Volume per atom of Ti5Te4 (I4/m) as a function of pressure

The aim is to find the pressure for which Ti5Te4 (I4/m) has a volume per atom of 20.245 Å³, to within 0.020 Å³. Calculations with LDA, carried out in SIESTA, serve this purpose. Only the settings 0, 0.5, 1 and 1.5 GPa are accessible to calculation.

At 0 GPa, the first run produces a value of 20.481 Å³. It is known that pressure lowers the volume per atom. As the value at this stage is too high, the search proceeds to 1 GPa, which gives 20.244 Å³. The value falls within the accepted tolerance, which brings the search to an end after two runs. The exact target of 20.245 Å³ would, according to interpolation between the runs, be attained at about 0.996 GPa.